The question was which of 12 crystals of space group Cm that contain nitrogen has a band gap of 0.453 eV, within 0.100 eV. I calculated the band gap one candidate at a time with revTPSS in VASP. All structures had been relaxed beforehand with PBEsol. The table gives the mean atomic mass, known beforehand, for each candidate.

| candidate | mean atomic mass (u) |
|---|---|
| Ga2AsN | 57.09 |
| HfCrCN | 64.13 |
| Y2Sc3AlN6 | 35.31 |
| ScAl3Ga2N6 | 29.12 |
| YScAl3N5 | 28.48 |
| Al3GaIn2N6 | 38.70 |
| VCrCN | 32.24 |
| Sc2AsN | 44.71 |
| AlGa5P3N3 | 42.55 |
| Sc3AlIn2N6 | 39.63 |
| Sc2Al3GaN6 | 27.05 |
| AlGaInSbN2 | 60.22 |

Among crystals of space group Cm that contain nitrogen, a higher mean atomic mass has mostly gone with a smaller band gap in earlier results. That steered which candidate I picked next. The first candidate was AlGaInSbN2, and its band gap came out as 0.000 eV. With the result too low, Sc2AsN came next because of its lower mean atomic mass (44.71 u). It gave 1.049 eV. A straight line through the last two results puts the target at a mean atomic mass of about 53.52 u. Of the candidates left, Ga2AsN comes nearest (57.09 u), and it gave 0.476 eV. Since this is within the tolerance, this crystal is the answer, found after three runs.